The aim is to find, among 12 crystals that contain bismuth, one with a bulk modulus of 118.48 GPa, within a tolerance of 4.00 GPa. The calculations use PET-OMAD-S in UPET and are done one candidate at a time.

The table below lists the mean nearest-neighbour distance of each candidate, taken from earlier calculations.

\begin{tabular}{lr}
\hline
candidate & mean nearest-neighbour distance (Å) \\
\hline
BiSb3Te4Se2 (Cm) & 2.9530 \\
PtBi (NiAs type) & 2.8066 \\
TaNbBi2 (Pc) & 2.8435 \\
AlGa3Bi4 (R3m) & 2.7394 \\
KBi2 (cubic Laves) & 3.5297 \\
Ag6BiPS6 (R3) & 2.3879 \\
TaAl2BiO8 (P2) & 1.9107 \\
Zn2SiSnBi4 (I-4) & 2.7177 \\
Na3BiSe4 (I-43m) & 2.7868 \\
InBi (P4/mmm) & 3.4173 \\
BiAsO4 (I4\_1/a) & 1.8516 \\
Li2NbBiO6 (R-3) & 1.9714 \\
\hline
\end{tabular}

In earlier results for crystals that contain bismuth, the bulk modulus was mostly lower when the mean nearest-neighbour distance was larger. The next candidate is chosen with this in mind.

1. The first candidate is InBi, whose bulk modulus comes out at 46.59 GPa.
2. The value lies below the target. The next candidate, Zn2SiSnBi4, has a smaller mean nearest-neighbour distance of 2.7177 Å and yields 42.53 GPa.
3. With Zn2SiSnBi4 the value moved the wrong way, despite its mean nearest-neighbour distance. Other factors matter too, and the search goes on. Since the value falls short of the target, Li2NbBiO6 was taken next because of its smaller mean nearest-neighbour distance of 1.9714 Å. The result is 118.55 GPa.

This is the crystal we were looking for, and the search ends here.